### The formation energy of crystals that contain lead: a screening for a specified value

Calculations with PBE in SIESTA are used to find which of 10 crystals that contain lead has a formation energy of -2.38 eV/atom to within 0.10 eV/atom, treating one candidate at a time. Earlier calculations provide the volume per atom for every candidate. These values are given in the following table.

```
candidate	structure	volume per atom (Å³)
Mg2Pb2Te3Se	Fmm2	39.72
Ca3La3CdPb	R-3m	33.21
BaRu2PbO6	P4/nbm	13.03
Sc2SnPbO6	R-3	14.82
Pb8TeSe6S	P2/m	30.88
HfTi2Pb3O9	Pm	13.65
Zr2SnPbO6	P4/mmm	14.63
LaPb2PS6	C2/m	24.24
GePb	I-4m2	26.98
Si2Ge3Pb	C222	25.67
```

Among crystals that contain lead, earlier results indicate that a larger volume per atom mostly goes with a higher formation energy. The search uses this as a guide. The first calculation concerns Ca3La3CdPb. Its formation energy comes out at -0.23 eV/atom. The result lies above the target. Moving to a smaller volume per atom, the next candidate is Zr2SnPbO6 (14.63 Å³), which gives -2.46 eV/atom. The crystal thus meets the target of -2.38 eV/atom, and the search concludes.